Which of 11 crystals of four elements has a minimum direct gap of 1.923 eV, within 0.100 eV? To answer this, PBEsol calculations are run in Quantum ESPRESSO on one candidate after another. Earlier calculations give the mean nearest-neighbour distance for each candidate, as shown in the following table.

| candidate | structure | mean nearest-neighbour distance (Å) |
|---|---|---|
| Hf2GePbO6 | P4/mmm | 2.206 |
| LaTaSi2O8 | I-4m2 | 1.740 |
| La2MgSiO6 | R-3 | 1.951 |
| CaLi2GeO4 | I-42m | 1.892 |
| SrHfAl2O6 | P4/mmm | 1.975 |
| K2SrNb2O7 | I4/mmm | 2.137 |
| ZnBe3Se2S2 | R3m | 2.163 |
| SrLiAlF6 | P312 | 1.909 |
| Al2GaSb2P | Cm | 2.465 |
| CsRbGe2Cl6 | P4/mmm | 2.808 |
| Sc2AlBiO6 | R3 | 2.002 |

For crystals of four elements, it is known from earlier results that the mean nearest-neighbour distance and the minimum direct gap mostly move in opposite directions: those with a larger mean nearest-neighbour distance tend to have a smaller minimum direct gap. This served as a guide in choosing. For SrHfAl2O6, the first candidate, the minimum direct gap is 2.829 eV. The value exceeds the target, and the search therefore moves to a larger mean nearest-neighbour distance. For K2SrNb2O7, with a mean nearest-neighbour distance of 2.137 Å, the result is 1.932 eV. Since this lies within the tolerance, the crystal in question is the one sought, and the search stops after two runs.